This memo reports a search for the share of As replaced by Sb at which AlAs (zinc blende) has a transverse speed of sound of 2.65 km/s, to within 0.03 km/s. All runs use PET-OMAD-S in UPET. Only the following settings can be checked: 0, 25, 50, 75 and 100 %.

Run 1 was made at 0 % and gave 3.15 km/s. The first run used the setting at one end of the range, and its value came out too high. Only settings on one side remain, so 25 % is next. It gives 2.97 km/s. Drawing a straight line through the last two results puts the target near 69 %. At 75 %, the nearest setting available, the result is 2.71 km/s.

The last step went the right way but not far enough, so 100 %, further on, is next. It gives 2.63 km/s. This lies within tolerance of the target of 2.65 km/s, and the search ends after four runs. An exact value of 2.65 km/s would correspond to roughly 93.8 %, interpolated between runs.